Exercise: at which volume per atom does the pressure of TiSi (zinc blende) reach 4.3 GPa, within 0.2 GPa? Calculations with PBEsol in the unnamed plane-wave code answer this. We may compute the crystal at 22.018, 22.793, 23.308 and 23.386 Å³ and at no other setting.

Start at 22.793 Å³: the result is 1.7 GPa. So far the result is too low, and a smaller volume means a higher pressure. This points to 22.018 Å³, which gives 4.2 GPa. Close enough to 4.3 GPa, within the tolerance. Done.